The exercise asked which of 11 crystals of three elements had a band gap of 2.738 eV, within 0.200 eV. The band gap was calculated with PW91 in VASP, one candidate at a time. All crystal structures had been relaxed beforehand with PBEsol.

The table below listed the candidates with their mean atomic mass, which was known before the search began.

```
candidate	structure	mean atomic mass (u)
Co3Cu3Sn2	R3m	76
SrHF	half-Heusler	36
Ge2SiN4	P2_1/m	33
Ti5WC3	Cm	51
Ti4Co7Ge6	Im-3m	61
Li8HfO6	R-3	22
GaAlP2	R3m	40
ZrSi2O6	C222	27
Mg2Zn3Te5	Imm2	88
Ta2WSi6	C222	79
FeCoNi2	Cmmm	58
```

For crystals of three elements, earlier results indicated that a higher mean atomic mass mostly went with a smaller band gap. We used this to choose among the candidates.

Starting with GaAlP2, we found a band gap of 1.590 eV.

The last value fell short of the target, so Ge2SiN4, with its lower mean atomic mass of 33 u, was calculated next, giving 2.800 eV.

This crystal met the target within the tolerance, and the search ended after two runs.